Target mean nearest-neighbour distance of Sr2ZrNbO6 (P4/mmm): search over pressure

At which pressure does the mean nearest-neighbour distance of Sr2ZrNbO6 (P4/mmm) reach 2.1704 Å, within 0.0010 Å? Calculations with LDA in SIESTA 5.4.2 answer this. The available settings are limited to 0, 2, 4 and 8 GPa.

A first run at 0 GPa yields 2.1782 Å. The current value is too high. It is known that pressure usually brings the atoms closer together. The next setting is therefore 4 GPa, giving 2.1642 Å. By a straight line through the last two runs, the target lies near 2.2 GPa. At 2 GPa, the nearest available setting, the result is 2.1709 Å. That is close enough to the target, so the search stops here.